## The density of CoIr2Ru2 (R3m) as a function of strain along [0001] under uniaxial stress

Problem: determine the strain along [0001] under uniaxial stress that gives CoIr2Ru2 (R3m) a density of 15.588 g/cm³ ± 0.020 g/cm³. Method: PET-OMat-S, as run in UPET. The admissible settings are 0, +1.5, +3 and +4.5 %, and no values between them are computed.

Starting at 0 %, the calculation gives 15.758 g/cm³. Result so far: too high. Physical basis for the next step: stretching a crystal usually lowers its density. Next setting: +1.5 %, giving 15.600 g/cm³. This is within the tolerance, so the search ends.